The aim is to find which of 14 elemental crystals has a Fermi velocity of 4.46 ×10⁵ m/s, to within 0.40 ×10⁵ m/s. The Fermi velocity is calculated for one candidate at a time with RPBE in GPAW 26.7.0.

Previously calculated values of the mean nearest-neighbour distance are as follows for each candidate.

```
candidate	mean nearest-neighbour distance (Å)
Sb (bcc)	3.300
Nb (hcp)	2.883
Ni (bcc)	2.447
Cu (fcc)	2.606
Ni (fcc)	2.505
Ta (bcc)	2.892
In (I4/mmm)	3.395
Si (I4_1/amd)	2.504
Ag (fcc)	2.975
Mg (hcp)	3.203
V (bcc)	2.623
Ru (bcc)	2.655
Cd (hcp)	3.075
Nb (fcc)	2.994
```

Candidates are picked using a trend seen in earlier results for elemental crystals, where a larger mean nearest-neighbour distance mostly goes with a higher Fermi velocity. Ta is tried first and gives 5.73 ×10⁵ m/s. Too high, so Nb (hcp) is chosen next for its smaller mean nearest-neighbour distance of 2.883 Å. Its result is 4.60 ×10⁵ m/s. This is the crystal that matches 4.46 ×10⁵ m/s, so the search finishes here.